At which share of Sb replaced by Ge does the lattice parameter a of In3Sb2P (P3m1) reach 4.531 Å, within 0.002 Å? Calculations with SevenNet-l3i5 in SevenNet answer this question. At present, runs can be set up at 0, 5.56, 12.5 and 25 % only.

At 12.5 %, the first run gives 4.510 Å. The result falls short of the target. To find which way to move, a second run is made at 0 %, with 4.531 Å. That is close enough to 4.531 Å, so the search stops after two runs.